The electronic permittivity of CsCl (rock salt) is to be brought to 2.535, with a tolerance of 0.005, by varying the biaxial strain in the (001) plane. All values are obtained from PBEsol calculations in Quantum ESPRESSO. It is assumed that runs are possible at -2, -1, 0, +1 and +2 % and at no other settings.

The search is begun at 0 %, where 2.510 is found. This is too low, and from a single run the direction of the next step cannot be known. A second run is therefore made at +2 %, giving 2.461. From a linear estimate based on the last two results, the target should be reached near -1.0 %. The run is therefore made at -1 %, the closest setting available, and 2.535 is obtained. The required value, 2.535, is reproduced within the tolerance, and the search is concluded.